Which of 10 crystals that contain barium has a shear modulus of 12.30 GPa, within 3.00 GPa? We calculate the shear modulus candidate by candidate with MACE-MPA-0 in MACE 0.3.16. We take the formation energy of each candidate from earlier calculations and collect it in the table below.

```
candidate,structure,formation energy (eV/atom)
BaSrZr2O6,Pmm2,-3.3678
Ba2NbRuO6,P4/mmm,-2.4544
Ba2RuBiO6,Fm-3m,-1.9470
Ba2ZrNbO6,Fm-3m,-3.1316
BaCaGe2O6,P4/mmm,-2.2609
Ba2TaAlO6,P4/mmm,-3.0719
Ba2TaBiO6,C2/m,-2.6954
Ba3LaBi2,Immm,-0.7393
KBaHfNbO6,F-43m,-3.0746
BaLi2GeSe4,I-42m,-1.1529
```

Among crystals that contain barium, a higher formation energy has mostly gone together with a lower shear modulus in earlier results, and the search makes use of this.

For Ba2NbRuO6, the first candidate, we obtain a shear modulus of 70.66 GPa. This is too high, so we take a crystal with a higher formation energy next: Ba3LaBi2, whose formation energy is -0.7393 eV/atom. It gives 13.95 GPa. That is within the tolerance, so the search has found its crystal.